At which pressure does the lattice parameter c of B6P (R-3m) reach 11.748 Å, within 0.007 Å? We answer this with AM05 calculations in VASP. The available runs cover 0, 1.5, 3 and 6 GPa and no other settings.

The search begins at 0 GPa, which gives 11.796 Å. Setting 3 GPa is tried next and gives 11.730 Å. The choice follows from the last result being too high, since pressure usually shortens the lattice parameters. A straight line through the last two runs reaches the target at about 2.2 GPa. The nearest available setting is 1.5 GPa, which gives 11.763 Å. Between the neighbouring settings 1.5 GPa and 3 GPa, the result passes 11.748 Å, but neither setting lands within the tolerance. The best available is 1.5 GPa, which gives 11.763 Å. Interpolating linearly between the two results gives an estimate of about 2.2 GPa.